The task is to find a crystal with a substitution energy of 1.7 eV, within 0.2 eV, among 15 gallium-doped crystals. The substitution energy of each candidate is computed separately with PBE in the unnamed code. The table lists the change in volume per atom of every candidate, taken from earlier calculations.

| candidate | crystal structure | defect | change in volume (%) |
|---|---|---|---|
| MgHfSi2O7 | C2 | Ga-doped, cell of 33 atoms | 1.8 |
| SiGeSnN4 | P2_1/m | Ga-doped, cell of 28 atoms | -1.9 |
| Zn2GeSnN4 | Pc | Ga-doped, cell of 32 atoms | 0.2 |
| HfSiC2 | P3m1 | Ga-doped, cell of 32 atoms | 1.1 |
| In6AsP5 | C222 | Ga-doped, cell of 24 atoms | -1.9 |
| Si4GeC3 | P-43m | Ga-doped, cell of 64 atoms | 0.4 |
| Ge2BiSb3Te8 | P1 | Ga-doped, cell of 28 atoms | 0.5 |
| TaSiC2 | P3m1 | Ga-doped, cell of 48 atoms | 0.8 |
| MgZnSiGeO6 | R3 | Ga-doped, cell of 40 atoms | 1.8 |
| BeCdSn2P4 | I-4 | Ga-doped, cell of 32 atoms | -1.7 |
| FeCoPd2 | Pmmm | Ga-doped, cell of 32 atoms | 0.4 |
| AlPt | P2_13 | Ga-doped, cell of 32 atoms | 0.2 |
| Mo3B2 | P4/mbm | Ga-doped, cell of 30 atoms | 2.9 |
| WMoSi2Ge2 | Cmmm | Ga-doped, cell of 36 atoms | 0.0 |
| Ba2MnO3 | C2/c | Ga-doped, cell of 24 atoms | -0.6 |

Among gallium-doped crystals, a larger change in volume per atom mostly goes with a higher substitution energy, according to earlier results. The search uses this rule.

The first run concerns Ga-doped Si4GeC3 and gives 0.9 eV. The result is below target, so a larger change in volume per atom is called for. Ga-doped HfSiC2 has 1.1 % and comes out at 1.8 eV. This is the required crystal. The search took two runs.